# Selecting among crystals of space group Imma by minimum direct gap

The aim is to find which of 9 crystals of space group Imma has a minimum direct gap of 1.8 eV, to within 0.2 eV. The minimum direct gap is calculated with PBEsol in GPAW, one candidate at a time. The following table lists the volume per atom of the candidates, drawn from calculations carried out earlier.

| candidate | volume per atom (Å³) |
|---|---|
| LuAlO3 | 9.99 |
| YAlO3 | 10.12 |
| LaVN2F2 | 15.90 |
| Sc2AlInN4 | 10.88 |
| MgTiO3 | 10.14 |
| Mg2ZrO4 | 11.78 |
| MgZnGeO4 | 10.59 |
| BaPbO3 | 15.65 |
| BaPdS2 | 21.78 |

Previous work on crystals of space group Imma shows that a larger volume per atom usually goes with a smaller minimum direct gap. Within crystals of space group Imma, this serves as a guide when choosing which candidate to calculate. First, Sc2AlInN4 is calculated, giving a minimum direct gap of 0.9 eV. That falls short, so the next candidate is LuAlO3, with a smaller volume per atom of 9.99 Å³. The calculation gives 4.5 eV. A linear estimate based on the last two results puts the required volume per atom at about 10.66 Å³. The nearest candidate left is MgZnGeO4, with 10.59 Å³, and the calculation gives 1.9 eV. Being within the tolerance, this crystal satisfies the search, and no further candidates are examined.